The aim is to identify, among 12 crystals that contain tin, a crystal whose formation energy is -0.1349 eV/atom to within 0.0300 eV/atom. Candidates are calculated one after another with PET-OMat-S using UPET. The mean nearest-neighbour distance of each candidate is known from earlier calculations and is listed below.

| candidate | mean nearest-neighbour distance (Å) |
|---|---|
| AuSnTeSe (R3m) | 2.8877 |
| LiCdAuSn (F-43m) | 2.9577 |
| Cd2GeSnAs4 (P1) | 2.5505 |
| Sn4As3 (R-3m) | 2.8331 |
| InCuSn (P3m1) | 2.7248 |
| In2CuSn (P4/mmm) | 2.9771 |
| Cs2SnI5Cl (I4mm) | 3.1020 |
| SiGeSn2 (Pm) | 2.5498 |
| Si2Ge3Sn (I-4m2) | 2.4821 |
| La2CdSn (Amm2) | 3.1837 |
| Na2In3Sn2Pb (Pmmm) | 3.3448 |
| Si5SnC6 (R3) | 1.9155 |

Earlier results for crystals that contain tin show that those with a larger mean nearest-neighbour distance mostly have a lower formation energy. This guides the choice of the next candidate.

The search starts with La2CdSn, which gives -0.5596 eV/atom. Too low, so the search moves to a smaller mean nearest-neighbour distance. InCuSn, with 2.7248 Å, gives 0.0940 eV/atom. A linear estimate from the last two results places the target near a mean nearest-neighbour distance of 2.8855 Å. The closest remaining candidate is AuSnTeSe, at 2.8877 Å, which yields -0.1623 eV/atom. The result is close enough to -0.1349 eV/atom, so this is the crystal that was looked for. The search took three runs.